CHGNet 0.3.0 calculations in the chgnet package are used to identify, among 16 crystals that contain tantalum, a crystal whose maximum zone-centre phonon frequency without LO shift equals 182.82 cm⁻¹ within 30.00 cm⁻¹. One candidate is calculated at a time. For each candidate, the mean nearest-neighbour distance obtained in earlier calculations is summarised in the table below.

\begin{tabular}{lrr}
\hline
candidate & structure & mean nearest-neighbour distance (Å) \\
\hline
Ta3SbN4O4 & Cm & 1.95 \\
NaLaTaRuO6 & F-43m & 2.15 \\
Ta2O5 & Cmmm & 1.95 \\
TaInO4 & P2/c & 1.98 \\
TiTa2NbO8 & Immm & 2.02 \\
TaVP2O10 & Amm2 & 1.65 \\
MgTaO3 & cubic perovskite & 2.17 \\
TaAu & P4/mmm & 2.92 \\
TaSbO4 & Cmmm & 2.05 \\
TaW2O8 & Cmmm & 1.97 \\
TaSi & rock salt & 2.54 \\
NaLaTaAlO6 & F-43m & 2.08 \\
TaInAg2O5 & P4mm & 2.11 \\
TaMn2 & P6\_3/mmc & 2.51 \\
TaNbO4 & Cmmm & 2.03 \\
TaInO3 & R32 & 2.11 \\
\hline
\end{tabular}

Earlier results for crystals that contain tantalum show that a larger mean nearest-neighbour distance mostly goes with a lower maximum zone-centre phonon frequency without LO shift, and this trend is used to guide the choice of candidates.

1. A value of 573.12 cm⁻¹ is obtained for TiTa2NbO8, the first candidate.
2. The result lies above the target, and the next candidate is therefore TaMn2, whose mean nearest-neighbour distance is larger at 2.51 Å. A value of 202.65 cm⁻¹ is obtained.

This crystal is therefore the one sought, and the search was ended after two runs.